### Finding the pressure at which HgCdTe2 (P3m1) reaches the wanted lattice parameter a

This report tracks a search for the pressure that brings the lattice parameter a of HgCdTe2 (P3m1) to 4.4560 Å within 0.0100 Å, using LDA in VASP 6.6.1. Calculations can be run at 0, 1, 2 and 4 GPa and at no other settings.

The first result, at 0 GPa, is 4.5475 Å. So far the result is too high, and pressure usually shortens the lattice parameters. The search therefore moves to 2 GPa, giving 4.4866 Å. The last step went the right way but not far enough, so the next run is at 4 GPa, further on. It gives 4.4354 Å. The target of 4.4560 Å lies between the results for 2 GPa and 4 GPa, which are neighbouring settings, but neither result is within tolerance. The closest is 4 GPa, with 4.4354 Å. A straight line between the two results reaches the target at about 3.2 GPa.